The aim is to find, among 8 crystals that contain lithium, one with a Young's modulus of 63.5 GPa, within 2.0 GPa. Candidates are calculated one by one with optB88-vdW in VASP 6.6.1.

Earlier calculations give the volume per atom of each candidate:

```
candidate              volume per atom (Å³)
LiAlAg2 (Heusler)                    15.821
Li2Se (antifluorite)                 18.058
Li2O (antifluorite)                   8.218
LiInAg2 (Heusler)                    18.163
Li2S (antifluorite)                  15.479
Li2Te (antifluorite)                 23.036
LiMgBi (half-Heusler)                26.356
Li2TiAl (Heusler)                    14.750
```

Among crystals that contain lithium, a larger volume per atom has mostly gone with a lower Young's modulus in earlier results. The choice follows this trend.

1. For LiAlAg2, the first candidate, the Young's modulus comes out as 84.6 GPa.
2. The result exceeds the target, so a crystal with a larger volume per atom follows. LiInAg2, with 18.163 Å³, gives 43.6 GPa.
3. A straight line through the last two results puts the target at a volume per atom of about 17.026 Å³. Li2Se comes nearest among those left, at 18.058 Å³, and gives 64.3 GPa.

This meets the target: Li2Se, with 64.3 GPa. Total: three runs.